Using biaxial strain in the (0001) plane to adjust the mean nearest-neighbour distance of Al2O3 (R-3c)

The goal is a mean nearest-neighbour distance of 1.8392 Å for Al2O3 (R-3c), with a tolerance of 0.0010 Å. We vary the biaxial strain in the (0001) plane and calculate each case with rigid-ion Morse in LAMMPS. The choice is restricted. Runs are possible at 0, +0.8, +1.6 and +2.4 %, and not at values in between.

The first run, at 0 %, gives 1.8164 Å.

Here the result is too low. Since stretching a crystal usually moves its atoms apart, we can tell where to look rather than guess. The next run uses +0.8 %, and it yields 1.8236 Å.

From the last two points, a straight line predicts the target at roughly +2.53 %. At +2.4 %, the nearest available setting, we get 1.8389 Å.

That value is near enough to the target, so we stop after three runs.

Here are all the runs from this text, set out in order. The first row is the first run made.

| strain (%) | mean nearest-neighbour distance (Å) |
|---|---|
| 0 | 1.8164 |
| 0.8 | 1.8236 |
| 2.4 | 1.8389 |